### Tuning the mean nearest-neighbour distance of TaNbN (Cm) by strain along [100] under uniaxial stress

We seek the strain along [100] under uniaxial stress at which TaNbN (Cm) has a mean nearest-neighbour distance of 2.1548 Å, to within 0.0007 Å. The mean nearest-neighbour distance is calculated with MACE-MPA-0 using MACE. Consider only -0.8, 0, +0.8 and +1.6 %, since runs at any other setting are not possible here.

Start with 0 %. The result is 2.1567 Å.

The current result is too high. It is known that stretching a crystal usually moves its atoms apart. The search therefore moves to -0.8 %, which gives 2.1534 Å.

Result. Between -0.8 % and 0 % there is no further setting, and the target 2.1548 Å lies between their results. Neither is within the tolerance. The best available choice is -0.8 %, which gives 2.1534 Å. Interpolating linearly, the target corresponds to about -0.46 %.